Which biaxial strain in its plane gives the wanted film height for TaS2 (single layer)

For TaS2 (single layer), I need the biaxial strain in its plane that brings the film height to 3.096 Å, within 0.004 Å. The runs use PBE in GPAW. Only -1, 0, +1 and +2 % can be computed, so I stay with those.

I begin with 0 % and get 3.067 Å. Too low. One run does not show which way to go, so I try -1 %. It gives 3.097 Å. That meets the target of 3.096 Å, and I end the search. By interpolation, I estimate 3.096 Å at about -0.97 %.